### A scan over the biaxial strain in the (111) plane to reach a wanted mean nearest-neighbour distance for Y2Ti2O7 (Fd-3m)

This search asks which biaxial strain in the (111) plane gives Y2Ti2O7 (Fd-3m) a mean nearest-neighbour distance of 1.9944 Å, within 0.0010 Å. The calculations are done with PBEsol in Quantum ESPRESSO 7.5. Runs can be done at -1.6, -0.8, 0, +0.8 and +1.6 %, but not at any setting in between or beyond.

The first run, at 0 %, gives 2.0104 Å.

The current result is too high. Given that stretching a crystal usually moves its atoms apart, the setting -1.6 % is the sensible next step, and it yields 1.9938 Å. That meets the target: at -1.6 % the result is 1.9938 Å, after two runs in total.